We want the pressure that brings the density of Si3Sn (P3m1) to 3.715 g/cm³, with a tolerance of 0.007 g/cm³. To find it, we run calculations with PBEsol in VASP 6.6.1 at several settings. For this exercise, a calculation can be done at 0, 1, 2 and 3 GPa, but not in between or beyond these values.

As a starting point we take 3 GPa, which gives 3.758 g/cm³.

The current value is too high, and pressure raises the density. Both together point to 2 GPa as the next setting. Running it gives 3.713 g/cm³.

That is close enough to the target of 3.715 g/cm³, and we can stop.